The aim is to find the strain along [110] under uniaxial stress that gives LiHg (CsCl type) a transverse strain of 0.432 %, to within 0.040 %. We run calculations with PBE in SIESTA to find it. The runs are limited to -1.5, -0.75, +0.75 and +1.5 %.

At +0.75 %, the first run gives -0.176 %. The value so far is too low. We know that a crystal that is stretched in one direction usually shrinks across it. So the next run used -0.75 %. It gave 0.245 %. From the last two runs, a straight line puts the target near -1.42 %. We use -1.5 %, which is nearest. This gives 0.456 %. This result is within the tolerance. The search took three runs in total.